Target: a density of 2.993 g/cm³, with a tolerance of 0.200 g/cm³, from a pool of 9 crystals of two elements. We calculate candidates one by one with PBE in VASP. The mean atomic mass of each candidate is already known and listed here.

\begin{tabular}{lrr}
\hline
candidate & structure & mean atomic mass (u) \\
\hline
Zn2Cl3 & P-3m1 & 47.4 \\
TaBr5 & P4/mmm & 96.7 \\
RuC5 & P6/mmm & 26.9 \\
Bi2Te3 & I4/mmm & 160.2 \\
PbSe & I4\_1md & 143.1 \\
Mg5Se & R-3m & 33.4 \\
W4N & P-4m2 & 149.9 \\
Al2Cu3 & P-3m1 & 48.9 \\
RuB3 & Cu3Au type & 33.4 \\
\hline
\end{tabular}

For crystals of two elements, earlier results point to a pattern: when the mean atomic mass is higher, the density is mostly higher as well. We choose candidates with that in mind.

The first candidate is Bi2Te3, and its density comes out as 8.175 g/cm³.

Too high. We move to a lower mean atomic mass and take TaBr5, with 96.7 u, which gives 3.059 g/cm³.

That matches the target 2.993 g/cm³ within the tolerance, so this is the crystal we wanted.